# Screening crystals that contain germanium for a crystal with a given linear thermal expansion coefficient at 300 K

The question here is which of 15 crystals that contain germanium has a linear thermal expansion coefficient at 300 K of 14.64 ×10⁻⁶/K, within 0.40 ×10⁻⁶/K. The linear thermal expansion coefficient at 300 K is calculated with PET-OMAD-S in UPET, one candidate at a time.

Earlier calculations give the formation energy for every candidate, as listed in the following table.

| candidate | structure | formation energy (eV/atom) |
|---|---|---|
| ZnGeAs2 | I-42d | −0.1284 |
| ZnGeN2 | R-3m | 0.0449 |
| Ge5Sn3 | P-43m | 0.0396 |
| SiGe | P-3m1 | 0.0169 |
| VSiGe | I4mm | −0.3530 |
| Si4Ge3C | P-43m | 0.1638 |
| Ba3Al3SiGe2H3 | R3 | −0.5272 |
| ZnCu2GeS4 | I-42m | −0.4928 |
| BaAlGeH | P3m1 | −0.5544 |
| Mo6SiGe | Pm-3 | −0.2877 |
| LiAlGe | half-Heusler | −0.2977 |
| CaGeBH | P3m1 | −0.3845 |
| BaGe2 | CdI2 type | −0.5496 |
| Li4Al4SiGe3 | P-43m | −0.2748 |
| WSiGe | I4mm | −0.2173 |

For crystals that contain germanium, a higher formation energy mostly goes with a smaller linear thermal expansion coefficient at 300 K, as earlier results show. We use this to choose among the candidates.

1. We begin with Si4Ge3C, which gives 4.51 ×10⁻⁶/K.
2. The result is too low. Following the rule of thumb, we pick VSiGe, which has a lower formation energy of −0.3530 eV/atom, and obtain 10.07 ×10⁻⁶/K.
3. This is too low, so we turn to a crystal with a lower formation energy: BaAlGeH, with −0.5544 eV/atom. It gives 15.20 ×10⁻⁶/K.
4. Joining the two most recent results by a straight line, the target should lie at a formation energy of roughly −0.5324 eV/atom. We therefore try Ba3Al3SiGe2H3 (−0.5272 eV/atom) and obtain 14.64 ×10⁻⁶/K.

It matches the target of 14.64 ×10⁻⁶/K, and the search stops with this crystal.